In this exercise, we look for the biaxial strain in the (001) plane at which AlSb (zinc blende) has a band gap of 1.61 eV, to within 0.02 eV. The calculations use HSE06@PBE in GPAW. All calculations start from structures relaxed beforehand with r2SCAN. Keep in mind that runs exist for 0, +1, +2 and +3 % only.

We start at 0 % and get 1.75 eV.

Our first run sat at the end of the range of settings, and its value came out too high. Only settings on one side remain, so we try +1 % next, which gives 1.61 eV. With 1.61 eV at +1 %, the target of 1.61 eV is met after two runs.